**Locating the biaxial strain in the (010) plane at which Ge13Sn (Cm) attains a given density**

The aim of this series is to determine at which biaxial strain in the (010) plane the density of Ge13Sn (Cm) reaches 5.21 g/cm³, within 0.01 g/cm³. Calculations with SevenNet-l3i5 in SevenNet 0.13.0 are used to answer this. The available settings are limited to -3, -2, -1 and 0 %, and calculations at intermediate values are not possible.

The initial run was made at 0 % and produced 5.15 g/cm³. The value obtained so far is too low. Since stretching a crystal usually lowers its density, the next run was made at -2 %, which gives 5.26 g/cm³. A linear estimate from the last two results places the target at about -1.1 %. The run was made at -1 %, the closest setting available, and yielded 5.20 g/cm³. With 5.20 g/cm³ at -1 %, the target has been met, after three runs.